Using SIESTA with PBE, the search determines the pressure at which the mean nearest-neighbour distance of W2MoS9 (Cmmm) equals 2.324 Å, within a tolerance of 0.002 Å. The available settings are 0, 1, 2, 3 and 4 GPa, and runs at any other setting are not possible.

At 0 GPa, the starting point, the result is 2.349 Å. The latest result is too high. The next setting is taken from the side indicated by the fact that pressure usually brings the atoms closer together, so the search proceeds to 2 GPa, where the value is 2.333 Å.

From the last two points, a linear estimate places the target at roughly 3.1 GPa. The run at 3 GPa, the closest setting on offer, returns 2.325 Å. The result is within the tolerance, so the workflow accepts it and stops the search.